The question is at which strain along [1-100] under uniaxial stress the Fermi velocity of PdBi (NiAs type) reaches 8.40 ×10⁵ m/s, within 0.01 ×10⁵ m/s. Calculations with RPBE in GPAW 26.7.0 answer it. Before these calculations, the structures were relaxed with PBEsol. The available runs are limited to 0, +0.8, +1.6 and +2.4 %.

A first run is made at 0 %. The result is 8.64 ×10⁵ m/s. Too high a result at the end of the range leaves only one direction open. The first run gave such a result. The next run therefore uses +0.8 %. It yields 8.57 ×10⁵ m/s.

A straight line through the last two points crosses the target at about +2.74 %. The run at +2.4 %, the nearest setting, gives 8.40 ×10⁵ m/s. That is within the tolerance, so no further run is needed.